Out of 12 crystals of space group Pmm2, which one has a volume per atom of 10.7 Å³ (within 0.8 Å³)? To find out, we calculated the volume per atom for the candidates one after the other, using PET-MAD-S 1.6 in UPET.

Here is the mean atomic mass of each candidate, which is known before the search starts.

| candidate | mean atomic mass (u) |
|---|---|
| Be2Cd4Te5Se | 98.72 |
| Cu3SbS4 | 55.08 |
| YSc2InN4 | 43.71 |
| Al2Ga2BiSb3 | 95.96 |
| YScAl2N4 | 30.48 |
| TiVN2 | 31.71 |
| MgGa2GeN4 | 36.55 |
| NbV3C2N2 | 37.22 |
| Al3Ga3As2N4 | 41.33 |
| Al3In3Sb2AsP3 | 69.73 |
| AuSn2PO6 | 56.14 |
| MgHgTeSe | 107.87 |

For crystals of space group Pmm2, a higher mean atomic mass usually goes along with a larger volume per atom, based on earlier results. This helped us choose the next candidate.

The first candidate is Al3Ga3As2N4, and its volume per atom comes out as 14.1 Å³. The result is too high. YScAl2N4, with a mean atomic mass of 30.48 u, is a candidate with a lower mean atomic mass, and it gives 10.7 Å³. That is close enough, so this is the one.